### Matching a target mean nearest-neighbour distance within crystals of three elements

Looking among 12 crystals of three elements for a mean nearest-neighbour distance of 2.483 Å within 0.020 Å. Mean nearest-neighbour distance is calculated for one candidate at a time, with PET-OMat-S in UPET.

The candidates, with mean atomic mass as already known:

```
candidate          mean atomic mass (u)
Al6CoRh (P-6m2)                   40.47
HfCrAs4 (Cm)                      88.36
Li2PtCl6 (Fm-3m)                  46.85
HfVS4 (Pc)                        59.61
SnPb2Se3 (P-3m1)                 128.34
VSiGe (P4/nmm)                    50.55
TaAl2Ru3 (P4/mmm)                 89.69
Zr2Ti3N5 (C2/m)                   39.61
Co2PdPt (Pmmm)                   104.84
VGaSb (P3_112)                    80.81
LiPd2Bi (P4/mmm)                 107.19
Al2SbP (P3m1)                     51.67
```

For crystals of three elements, earlier results link a higher mean atomic mass mostly to a larger mean nearest-neighbour distance, which guides the next choice. The first candidate, VSiGe, gives 2.600 Å. To bring the result down, Al6CoRh was tried, having a lower mean atomic mass of 40.47 u. It gives 2.483 Å. This crystal lies within tolerance of the target, and the search is complete.